**The band gap of NaRhO2 (R-3m) as a function of share of Na replaced by Li**

At which share of Na replaced by Li does the band gap of NaRhO2 (R-3m) reach 1.18 eV, within 0.01 eV? This is answered here by calculations with PBE in VASP 6.6.1. For reference, the available settings are 0, 33.3, 66.7 and 100 %, and no others.

The search starts at 66.7 %, with a result of 1.24 eV. Since the result is too high and the direction is not yet known, the next run is at 0 %. It yields 1.19 eV. The result meets the target within the tolerance, which ends the search after two runs.